The formation energy of Ni3Pd2Pt3Si4 (Pm) should come to -0.5203 eV/atom, within 0.0040 eV/atom. Runs with PBE in VASP search for the share of Pt replaced by Ir that gives it. Settings are limited to 0, 33.3, 66.7 and 100 %.

First run at 0 %: -0.5993 eV/atom. The opening run took the outermost setting and fell short of the target. This leaves a single direction open. Moving to 66.7 % gives -0.5580 eV/atom.

The last step moved toward the target but fell short, so the next run is at 100 %, further on. It gives -0.5222 eV/atom. This is within tolerance of the target, so the search ends.

For reference, here are all runs described above, in the order they were made:

```
share replaced (%)  formation energy (eV/atom)
0                                      -0.5993
66.7                                   -0.5580
100                                    -0.5222
```